This search targets a band gap of 2.350 eV (within 0.030 eV) for Ba2ZrPbO6 (Fm-3m), varying the biaxial strain in the (111) plane. All runs use PBEsol in VASP. Runs can be performed at -2, -1, 0, +1 and +2 %, but not at any intermediate setting.

Our first run is at +1 % and gives 2.193 eV.

Too low so far. To see which way to move, we add a run at +2 %, giving 2.036 eV.

Fitting a straight line to the last two runs gives about 0.0 %. Running at 0 %, the nearest setting, yields 2.341 eV.

This is within the tolerance, so the search ends here after three runs.